For AuSn (NiAs type), the density should be 11.46 g/cm³, within 0.01 g/cm³. Which strain along [11-20] under uniaxial stress gives this? PET-MAD-S 1.6 calculations in UPET are used to find out. We can run the calculation at -2, -1, 0, +1 and +2 % only.

At 0 %, the first run gives 11.41 g/cm³. The value so far is too low. We know that stretching a crystal usually lowers its density. So the next setting is −2 %. It gives 11.46 g/cm³. The search ends here. At −2 %, the value is 11.46 g/cm³, within the tolerance.